We want to find the pressure at which Ni3Pt (Cu3Au type) has a mean nearest-neighbour distance of 2.5593 Å, give or take 0.0010 Å. To find it, we run MEAM calculations in LAMMPS. The available settings are limited to 0, 2, 4 and 6 GPa.

At 6 GPa, the first calculation yields 2.5437 Å.

Our current value is too low, and pressure usually brings the atoms closer together. The search therefore moves to 2 GPa, which gives 2.5587 Å.

This run hits the target. At 2 GPa the value is 2.5587 Å, and we needed two runs to get there.